For Si3GeO8 (P3), runs with r2SCAN+D3(BJ) in VASP 6.6.1 search for the pressure that brings the lattice parameter a to 4.94 Å, within 0.01 Å. At settings other than 0, 1.5, 3 and 6 GPa, no runs can be done.

A first calculation at 0 GPa returns 5.02 Å. The value so far is too high. Since pressure usually shortens the lattice parameters, the next run moves to 1.5 GPa, which gives 4.94 Å. The target of 4.94 Å is met within the tolerance, and the search is complete after two runs.